# How to pick, from crystals of space group R-3m, a crystal with a chosen band gap

Using LDA in FLEUR, we calculate the band gap of one candidate at a time, looking among 10 crystals of space group R-3m for one that gives 2.760 eV within 0.050 eV. The structures used here were relaxed beforehand with HSE06+D3, another method.

Here is the mean atomic mass of each candidate, known before the search begins.

```
candidate  mean atomic mass (u)
Bi2Te3                      160
GaTe                         99
PdPt3S8                      79
P2Te2S                       70
P                            31
Bi2Te2Se                    150
GaS                          51
La2Te2S                     113
P2Te2Se                      79
As2Te2S                      87
```

Earlier results tell us something helpful about crystals of space group R-3m: those with a higher mean atomic mass mostly have a smaller band gap. We let this guide the search.

Starting with Bi2Te3, we get a band gap of 0.316 eV. Too low. The next candidate should have a lower mean atomic mass, so we take P, at 31 u, and get 2.776 eV. We are now close enough to the target of 2.760 eV, and this crystal is the one we wanted.